## Tuning the volume per atom of In2Te3 (R-3m) through the strain along [0001] under uniaxial stress

The volume per atom of In2Te3 (R-3m) should come to 30.43 Å³, within 0.05 Å³. The question is which strain along [0001] under uniaxial stress achieves this, and r2SCAN+D3(BJ) calculations in the unnamed plane-wave code settle it. The calculations could be run only at -2.4, -1.2, 0, +1.2 and +2.4 %.

The first run, at +2.4 %, gives 31.40 Å³. A known effect guides the next step: stretching a crystal usually gives it more volume. The value so far is too high. So the search moves to 0 %. That run gives 30.90 Å³.

Drawing a straight line through the last two results points to about -2.3 %. The closest setting we can use is -2.4 %. It gives 30.45 Å³. That is within the tolerance, so the search ends here.